### Tuning the in-plane stress of Fe3O4 (Fd-3m) by biaxial strain in the (001) plane

I searched for the biaxial strain in the (001) plane that gave Fe3O4 (Fd-3m) an in-plane stress of -1.41 GPa within 0.30 GPa, calculating each setting with SevenNet-0 in SevenNet. Runs were possible at -2.4, -1.2, +1.2 and +2.4 % and at no other settings.

Starting at +1.2 %, I got 1.47 GPa. The result so far was too high, and more stretching needs more tensile stress. That pointed to -2.4 % as the next setting, which gave -3.22 GPa. Drawing a straight line through the last two results put the target at roughly -1.0 %, so I ran the closest available setting, -1.2 %. It gave -1.53 GPa. The result was within the tolerance, which ended the search after three runs.